Finding the pressure at which IrMoO4 (Cmmm) reaches a target lattice parameter b

The task is to tune the pressure for IrMoO4 (Cmmm) until its lattice parameter b is 6.3663 Å, give or take 0.0100 Å. Each run is a PET-OMat-S calculation in UPET. The available settings are 0, 5, 10, 15 and 20 GPa. No other values can be run.

At 0 GPa, the first run gives 6.5531 Å.

The current result is too high. We know that pressure usually shortens the lattice parameters. So we move to 5 GPa. The result there is 6.4972 Å.

Draw a straight line through the last two points. It hits the target near 16.7 GPa. The next run is at 15 GPa and gives 6.4029 Å.

From the last two runs, a linear estimate gives about 18.9 GPa. The closest setting we can use is 20 GPa. This gives 6.3611 Å.

This is within the tolerance. The search ends after four runs.